The density of TaNbAsP (Imm2) is to be brought to 9.32 g/cm³, within 0.01 g/cm³, by choosing the biaxial strain in the (100) plane. Calculations use PBE in GPAW. Only the settings -0.5, 0, +0.5 and +1 % are available for calculation.

Run 1 is at 0 % and gives 9.40 g/cm³. The last result was too high. The relevant physical fact is that stretching a crystal usually lowers its density. Accordingly, +0.5 % was chosen next. This run gave 9.34 g/cm³. The last step moved toward the target without reaching it. Going further, the run at +1 % gives 9.29 g/cm³. The search ends without a setting that meets the tolerance. The two neighbouring settings +0.5 % and +1 % bracket the target of 9.32 g/cm³. Their results both lie outside the tolerance. The closest result is 9.34 g/cm³, obtained with +0.5 %. Interpolating linearly between them gives about +0.70 %.

The table below lists all runs described above in the order in which they were made.

```
strain (%)  density (g/cm³)
0                      9.40
0.5                    9.34
1                      9.29
```